Which biaxial strain in the (001) plane gives Fe2Co3Cu3 (P4mm) a density of 8.48 g/cm³, within 0.01 g/cm³? Runs with EAM in LAMMPS 22 Jul 2025 settle it. No setting other than 0, +1.2, +2.4 and +3.6 % can be run.

We start at 0 % and obtain 8.56 g/cm³. The current result is too high. Because stretching a crystal usually lowers its density, the step goes to +1.2 %. It gives 8.52 g/cm³. A linear estimate based on the last two runs gives about +2.4 %. The closest setting available is +2.4 %, with 8.49 g/cm³. This meets the target: at +2.4 % the value is 8.49 g/cm³.